## Screening crystals of two elements by Young's modulus

The goal is a Young's modulus of 37.26 GPa, within 8.00 GPa. There are 13 crystals of two elements to choose from, and each is calculated with SevenNet-0 in SevenNet only when needed. The table below lists the mean nearest-neighbour distance of every candidate, taken from earlier calculations.

| candidate | structure | mean nearest-neighbour distance (Å) |
|---|---|---|
| Co3Pd | Imm2 | 2.5124 |
| Hf2V | P-6m2 | 2.8287 |
| HfC | rock salt | 2.3251 |
| NaCl | rock salt | 2.8438 |
| WSi2 | I4/mmm | 2.6242 |
| AlFe | CsCl type | 2.4860 |
| Al8Co3 | C2/m | 2.5488 |
| Ni3Ir | Pmm2 | 2.5219 |
| Si7Sn3 | Imm2 | 2.4359 |
| Pd3Sb4 | C2/m | 2.7485 |
| VZn3 | Cu3Au type | 2.7107 |
| Ta3Sb | Pm-3n | 2.7294 |
| CoCu | WC type | 2.4990 |

Earlier results for crystals of two elements show that those with a larger mean nearest-neighbour distance mostly have a lower Young's modulus, and this guides the choice. The search begins with Co3Pd, whose Young's modulus is 149.43 GPa. The result is too high, so the search moves to a larger mean nearest-neighbour distance. For VZn3, with 2.7107 Å, the value is 104.47 GPa. That is too high, so the next candidate should have a larger mean nearest-neighbour distance: Hf2V, with 2.8287 Å. It gives 57.77 GPa. With the value above the target, NaCl is chosen for its larger mean nearest-neighbour distance of 2.8438 Å. It yields 35.22 GPa. This crystal matches the target of 37.26 GPa within the tolerance, so it is the one we were looking for.